The question addressed here was at which thickness of a film with (11-20) faces the band gap of LiGaTe2 (R3m) would equal 0.6 eV to within 0.1 eV. It was answered with PBE calculations in CP2K. The grid of settings comprised 6.6, 11, 15.4 and 19.8 Å only.

The search began at 15.4 Å, where the value was 0.3 eV.

A second run was needed to determine the direction, because the value was too low. At 19.8 Å it gave 0.2 eV.

The direction was therefore reversed, and the run at 11 Å gave 0.6 eV.

This met the target: at 11 Å, the value was 0.6 eV, after three runs in total.